This entry looks for the pressure at which InFeCo2 (Heusler) has a volume per atom of 12.737 Å³, within 0.040 Å³. The runs use PET-OMat-S in UPET. The choice of setting is limited to 0, 3, 6 and 9 GPa.

The first run, at 6 GPa, gives 12.854 Å³. A value that is too high calls for a change of setting. It is known that pressure lowers the volume per atom. This points to 9 GPa. With 9 GPa, the value is 12.655 Å³. The target of 12.737 Å³ is bracketed by 6 GPa and 9 GPa. These are adjacent settings. Neither result lies within the tolerance. 9 GPa gives the closest value, 12.655 Å³. On a straight line between the two, the target is reached at about 7.8 GPa.